Finding the biaxial strain in the (100) plane that gives NaMnP (P4/nmm) its wanted mean nearest-neighbour distance

The task: find the biaxial strain in the (100) plane that gives NaMnP (P4/nmm) a mean nearest-neighbour distance of 2.492 Å, within 0.001 Å. We use SevenNet-0 in SevenNet. The available runs use -1.5, -1, -0.5 and 0 %, and nothing lies in between.

The first run, at 0 %, gives 2.500 Å.
So far the value is too high. We know that stretching a crystal usually moves its atoms apart. This points to -0.5 % as the next setting, and it yields 2.496 Å.
Drawing a straight line through the last two results, we expect the target at about -1.00 %. The closest setting we can use is -1 %, which yields 2.492 Å.
That is close enough to the target of 2.492 Å, and the search ends here.